We look for a maximum atomic spin moment of 2.857 μB, within 0.005 μB, among 10 crystals that contain erbium. Each candidate is calculated separately. The method is PBEsol, the unnamed program. We already have the density of states near the Fermi level for all candidates from earlier calculations. They are listed below.

```
candidate,structure,DOS within 0.2 eV of the Fermi level (states/eV per atom)
ErGa3,Cu3Au type,2.32
ErZrHf2,Pmm2,1.82
ErHf,WC type,3.89
ErTa,WC type,3.58
KErH2,P-3m1,1.68
ErNbO4,I-4m2,1.07
ErV,WC type,3.50
ErPt2Si2,I4/mmm,1.53
ErMg,CsCl type,3.57
ErNb,WC type,3.86
```

Earlier results hold a useful hint for crystals that contain erbium. Those with a higher density of states near the Fermi level tend to have a smaller maximum atomic spin moment. So the density of states near the Fermi level guides the search. We begin with ErNb and obtain 2.494 μB. This is too low. So we pick a crystal with a lower density of states near the Fermi level: ErNbO4, with 1.07 states/eV per atom. It gives 2.854 μB. So this is the crystal we were looking for.